The task is to identify which of 13 crystals of three elements has a band gap of 1.5 eV, within 0.2 eV. The band gap is calculated with PBE0@PBE in GPAW 26.7.0, one candidate at a time. The geometries were taken from an earlier relaxation with PBE. For all candidates, the mean atomic mass is available in advance, as shown below.

| candidate | structure | mean atomic mass (u) |
|---|---|---|
| BaPbF4 | R-3m | 70.09 |
| Zn4Se3S | Cm | 66.31 |
| SiPN3 | Amm2 | 20.22 |
| TlBiS2 | R-3m | 119.37 |
| LiNbO3 | Cmcm | 29.57 |
| GaPO4 | P3_121 | 27.45 |
| CaMgTe4 | P2_1/c | 95.80 |
| YGaN2 | Cm | 46.66 |
| SrSnSe2 | P4/mmm | 91.07 |
| MgCd3Te4 | P3m1 | 108.99 |
| Ta2Pb4O9 | P-3m1 | 88.98 |
| ZrHf2O6 | P-3m1 | 60.47 |
| MgCd3S4 | Amm2 | 61.22 |

Since earlier results for crystals of three elements show a smaller band gap mostly where the mean atomic mass is higher, the candidates are chosen with this in view.

For BaPbF4, the first candidate, the band gap comes out as 6.9 eV. This is too high, so a crystal with a higher mean atomic mass is taken next. The choice is TlBiS2, with a mean atomic mass of 119.37 u, and it gives 1.5 eV. It is thus the crystal that was sought, and the search ends here.